## The share of Pd replaced by Pt at which Li2Pd3SN8 (R-3m) reaches a desired formation energy

This search asks which share of Pd replaced by Pt gives Li2Pd3SN8 (R-3m) a formation energy of 0.71 eV/atom, to within 0.01 eV/atom. Each step is a PET-MAD-S 1.6 calculation in UPET 0.3.1. Each candidate setting must come from this list: 0, 33.3, 66.7 and 100 %.

The first run, at 0 %, gives 0.86 eV/atom. The search starts at an extreme setting, and the value there is too high. That leaves only one direction to go. Setting 66.7 % comes next and yields 0.71 eV/atom. This result lies close enough to the target of 0.71 eV/atom, and the search ends after two runs.